**Selecting from crystals of space group C2/m by target volume per atom**

The aim is to find, among 10 crystals of space group C2/m, one with a volume per atom of 10.76 Å³, to within 0.60 Å³. The volume per atom is calculated with LDA in SIESTA, one candidate at a time.

Each candidate's mean atomic mass is known in advance:

| candidate | mean atomic mass (u) |
|---|---|
| TaPt2Te6 | 149 |
| TiSn3Se4S4 | 71 |
| Zr5SiN6 | 47 |
| YAl2InN4 | 39 |
| ZnSnO3 | 46 |
| Li5TaO5 | 27 |
| Ge3Sn4 | 99 |
| Ti4Pb2O9F2 | 46 |
| HfV3O8 | 38 |
| Al2O3 | 20 |

For crystals of space group C2/m, earlier data link a higher mean atomic mass to a larger volume per atom in most cases, and this steers the selection. The search starts with Ti4Pb2O9F2, which gives 11.97 Å³. That is too high. The next candidate has a lower mean atomic mass: YAl2InN4 (39 u), which gives 10.67 Å³. Close enough to 10.76 Å³, so this crystal is the one looked for.